The task is to find, among 13 crystals that contain hydrogen, a crystal whose band gap is 4.576 eV within 0.090 eV. Each candidate is calculated in turn with PBE+D3(BJ), using SIESTA. Before the search, the volume per atom of each candidate is known from previous calculations, as listed below.

| candidate | structure | volume per atom (Å³) |
|---|---|---|
| Mg2GeH2O5 | Imm2 | 12.540 |
| Mg2SiH2O5 | Imm2 | 11.636 |
| CaH2 | Pnma | 11.344 |
| MgH2O2 | P-3m1 | 7.828 |
| SrGaSiH | P3m1 | 18.378 |
| KH | rock salt | 21.903 |
| CsRbH2 | R-3m | 29.072 |
| Mg2SnH2O5 | Imm2 | 14.069 |
| Li3AlH6 | R-3 | 8.271 |
| MgH2 | rutile | 9.855 |
| CaMg3H8 | Immm | 11.102 |
| Mg4H5F3 | Imm2 | 10.493 |
| K2MgH2F2 | I4/mmm | 15.744 |

Guide for the search: in earlier results for crystals that contain hydrogen, a larger volume per atom mostly came with a smaller band gap. The first candidate is CaH2, with a band gap of 3.018 eV. The result is too low. With a smaller volume per atom of 7.828 Å³, MgH2O2 is next and gives 4.537 eV. This crystal is the one sought, and the search ends.